I ask at which biaxial strain in the (001) plane the maximum atomic spin moment of LaMnO3 (Pnma) reaches 3.472 μB, within 0.004 μB, and answer this with PBEsol calculations in SIESTA. Before these calculations, I relaxed the crystal structures with a different method, r2SCAN. Only the settings -1.6, -0.8, 0, +0.8 and +1.6 % could be computed, so the answer has to be chosen from among them.

A first calculation at 0 % results in 3.530 μB. The value lies above the target. With only one point I cannot tell the direction, so I try +0.8 % next and obtain 3.548 μB.

The change moved away from the target. I therefore try -0.8 %, on the opposite side, and obtain 3.505 μB. A straight line through the last two runs reaches the target at about -2.03 %. The nearest available setting is -1.6 %, which gives 3.472 μB. This matches the target of 3.472 μB within the tolerance, so I stopped the search after four runs.